### Crystals that contain tantalum: selection by maximum zone-centre phonon frequency without LO shift

Using PBEsol in the unnamed code, the maximum zone-centre phonon frequency without LO shift is calculated for candidates from a set of 11 crystals that contain tantalum, one after another, until one reaches 778.69 cm⁻¹ within 20.00 cm⁻¹.

For each candidate, the volume per atom has already been calculated. These values are given in the table that follows.

```
candidate  structure  volume per atom (Å³)
TaNbN         P4/nmm                 12.85
ZrTaVN3          P-6                 10.84
LuTa3O9         Pnma                 11.37
Zr2Ta5C7        C2/m                 11.37
TaAl3Ni2      P4/mmm                 13.22
TaRh6Mo        P-6m2                 14.01
TaW2CN2         Amm2                 10.35
TaWSi2Ge2       P4mm                 14.60
TaNbSi          Fmmm                 15.90
YTaO4         P4/nbm                 11.91
TiTaRuW        F-43m                 15.28
```

For crystals that contain tantalum, earlier results show a general trend: where the volume per atom is larger, the maximum zone-centre phonon frequency without LO shift is mostly lower. This trend guides the choice. The first candidate is TaNbSi, whose maximum zone-centre phonon frequency without LO shift comes out as 429.36 cm⁻¹. Since the result is below the target, a crystal with a smaller volume per atom is chosen next. This is TaNbN, whose volume per atom is 12.85 Å³, and its result is 588.24 cm⁻¹. The result lies below the target, so the search turns to LuTa3O9, whose volume per atom of 11.37 Å³ is smaller. Its calculated value is 893.78 cm⁻¹. A straight line fitted to the previous two results reaches the target at a volume per atom of about 11.93 Å³. Of those not yet calculated, YTaO4 (11.91 Å³) comes nearest and yields 788.91 cm⁻¹. This crystal meets the target of 778.69 cm⁻¹ within the tolerance, and the search ends after four runs.